For Mg2ZnCdO4 (P3m1), I determine with LDA calculations in the unnamed plane-wave code the pressure at which the maximum zone-centre phonon frequency without LO shift comes to 647.89 cm⁻¹ within 2.00 cm⁻¹. I could only run calculations at 0, 1.5, 3 and 6 GPa, so the answer is restricted to these settings.

At 6 GPa, the first calculation yields 672.69 cm⁻¹. I began at an extreme of the setting range and obtained a value above the target. That left settings on one side only, and I continued with 1.5 GPa, which yielded 646.98 cm⁻¹. This matches the target of 647.89 cm⁻¹ within the tolerance, so I stopped the search after two runs.